## Candidates from crystals that contain aluminium with a required minimum direct gap

We look for a crystal among 9 crystals that contain aluminium whose minimum direct gap is 1.669 eV, to within 0.090 eV. Each candidate is calculated in turn with HSE06, using VASP 6.6.1. Structural relaxation had been done separately, with PBEsol, prior to the calculations reported here.

For all candidates, the mean atomic mass is known in advance. The values are as follows.

| candidate | structure | mean atomic mass (u) |
|---|---|---|
| ScTa2AlO8 | P2 | 47 |
| Al2BAs3 | P3m1 | 48 |
| AlSb | wurtzite | 74 |
| AlIn2As3 | Imm2 | 80 |
| Al2BAs3 | Imm2 | 48 |
| AlGa5P6 | P3m1 | 47 |
| AlIn3As3P | Pm | 78 |
| ScAl3In2N6 | P31m | 37 |
| Ba2TaAlO6 | P4/mmm | 58 |

Since earlier results for crystals that contain aluminium show that a higher mean atomic mass mostly goes with a smaller minimum direct gap, the mean atomic mass serves as a guide in this search.

The search begins with ScAl3In2N6. Its calculated minimum direct gap is 3.485 eV. To bring the value down, we go to a higher mean atomic mass. The candidate Ba2TaAlO6, at 58 u, gives 2.587 eV. Since the value is too high, the next candidate is AlSb, with a higher mean atomic mass of 74 u. Its result is 1.673 eV. Since this is within the tolerance of the target, no further crystals need to be examined.